Among 12 crystals that contain arsenic, one with a transverse speed of sound of 2.57 km/s within 0.04 km/s is sought. Candidates are calculated one after another using PET-OMat-S in UPET. Already known for all candidates is the mean atomic mass, shown in the table below.

```json
[
  {"candidate": "Ga7As2P3N2 (Imm2)", "mean atomic mass (u)": 54},
  {"candidate": "B3SbAsP (Cm)", "mean atomic mass (u)": 43},
  {"candidate": "MgAl4As4Se (R3m)", "mean atomic mass (u)": 51},
  {"candidate": "AlGaIn8As8P2 (Pm)", "mean atomic mass (u)": 84},
  {"candidate": "In4SbAsP2 (P-42m)", "mean atomic mass (u)": 90},
  {"candidate": "MgSiAs2 (Pna2_1)", "mean atomic mass (u)": 51},
  {"candidate": "Ti4MoAs4C (P3m1)", "mean atomic mass (u)": 60},
  {"candidate": "B3BiSbAs (P3m1)", "mean atomic mass (u)": 73},
  {"candidate": "Ga5InAs6 (P3m1)", "mean atomic mass (u)": 76},
  {"candidate": "Al4SbAsP2 (Cm)", "mean atomic mass (u)": 46},
  {"candidate": "Ga3SbAs2 (Imm2)", "mean atomic mass (u)": 80},
  {"candidate": "AlGaSbAs (P3m1)", "mean atomic mass (u)": 73}
]
```

In earlier work on crystals that contain arsenic, crystals with a higher mean atomic mass were mostly found to have a lower transverse speed of sound. The search uses this tendency to select candidates.

For the first candidate, B3SbAsP, the calculation gives 4.64 km/s. As the result exceeds the target, the next candidate has a higher mean atomic mass. This is AlGaIn8As8P2, at 84 u, which gives 2.39 km/s. A linear estimate from the last two results puts the target near a mean atomic mass of 81 u. The nearest remaining candidate is Ga3SbAs2, at 80 u, which yields 2.60 km/s. The result matches the target of 2.57 km/s within the tolerance, so this is the crystal that was looked for.